Which biaxial strain in the (100) plane gives ZrTiPb2O6 (P4mm) a band gap of 2.113 eV, within 0.020 eV? Runs with PBEsol in VASP settle this. Only -3, -2, -1 and 0 % may be used as settings for the runs.

A first calculation at 0 % yields 2.344 eV. The first run, at the outermost setting, gave a value that is too high. With that, the search can only move in one direction. Next comes -1 %, with a result of 2.246 eV.

Linearly, the target would lie at about -2.4 %. The closest setting available is -2 %. It gives 2.110 eV. That lies within the tolerance, and the search is complete after three runs.